Which of 9 crystals that contain silicon has a band gap of 1.35 eV, within 0.20 eV? The band gap is calculated with PBEsol in VASP, one candidate at a time.

For each candidate, previous calculations provide the mean nearest-neighbour distance, as shown below.

```
candidate       structure  mean nearest-neighbour distance (Å)
Si5Pb3               Pmm2                                2.485
Na2Ga2SiGe3O12         P1                                1.799
SiCO4              P6_3mc                                1.405
ZrSi2Ge2C            P3m1                                2.209
ZrHf2Si4SnO16       P-4m2                                1.712
Mo6SiGe              Pm-3                                2.503
Sr2AlGaSi2H2           Pm                                2.104
FeNiRuSi6            Imm2                                2.312
SiO2                 Pa-3                                1.821
```

Earlier results for crystals that contain silicon show that those with a larger mean nearest-neighbour distance mostly have a smaller band gap. This guides the choice of candidates. The calculation for Mo6SiGe, the first candidate, gives a band gap of 0.00 eV. Since the result is too low, FeNiRuSi6 is chosen next for its smaller mean nearest-neighbour distance of 2.312 Å. The result is 0.00 eV. As the value is below the target, Sr2AlGaSi2H2 is tried next, having a smaller mean nearest-neighbour distance (2.104 Å). It yields 0.19 eV. This is too low, so a crystal with a smaller mean nearest-neighbour distance is taken next: SiO2, whose mean nearest-neighbour distance is 1.821 Å. It gives 4.35 eV. Status: no match. Wanted mean nearest-neighbour distance: between 1.821 Å and 2.104 Å, as inferred from the results so far and the search rule. Untried candidates in that range: none. Closest result: Sr2AlGaSi2H2, 0.19 eV.